### Finding the strain along a shortest lattice vector under uniaxial stress that gives WTe2 (single layer) a chosen ionisation energy

The aim is an ionisation energy of 4.56 eV for WTe2 (single layer), within 0.01 eV, and the setting to vary is the strain along a shortest lattice vector under uniaxial stress. Each run is a PBE calculation in CP2K 2026.2. For this question I work with the settings -3, -1.5, 0, +1.5 and +3 % only, because those are the ones at which a run can be done.

Starting at 0 %, I find 4.59 eV. The result lies above the target, and a second run is needed to find the direction. At −3 % it comes out at 4.53 eV.

From a straight line through the two latest points I estimate about −1.5 %. So I run at −1.5 %, the nearest setting available, and find 4.56 eV. That is within the tolerance, so I stop here.

Here I summarise all of the runs above, keeping the order in which I made them.

```
strain (%)  ionisation energy (eV)
0                             4.59
−3                            4.53
−1.5                          4.56
```